**The Debye temperature of crystals of two elements: a search for a target value**

There are 11 crystals of two elements to choose from. The aim is a Debye temperature of 292 K, within 10 K. Candidates are calculated one after the other with PW91 in SIESTA 5.4.2.

We already know the mean atomic mass of all candidates. It is listed below.

| candidate | structure | mean atomic mass (u) |
|---|---|---|
| HfO2 | I4_1/amd | 70.16 |
| WN | WC type | 98.92 |
| Pt3Pb | Cu3Au type | 198.11 |
| PdIr | P4/mmm | 149.32 |
| NbC | rock salt | 52.46 |
| TaIr3 | Cu3Au type | 189.40 |
| YIn3 | Cu3Au type | 108.34 |
| NbH2 | fluorite | 31.64 |
| Cu3Pt | Cu3Au type | 96.43 |
| RuSi | P2_13 | 64.58 |
| Zn3Au | Cu3Au type | 98.28 |

Earlier results for crystals of two elements show a pattern. Those with a higher mean atomic mass mostly have a lower Debye temperature. This guides the choice of candidates.

The search starts with NbH2, which gives 565 K. Too high. We move to a higher mean atomic mass and select YIn3, with 108.34 u. There the value is 207 K. Drawing a straight line through the last two points, we expect the target at a mean atomic mass of roughly 90.13 u. We take Cu3Pt (96.43 u), the nearest remaining. The result is 287 K. With this result the target is met. The search ends here.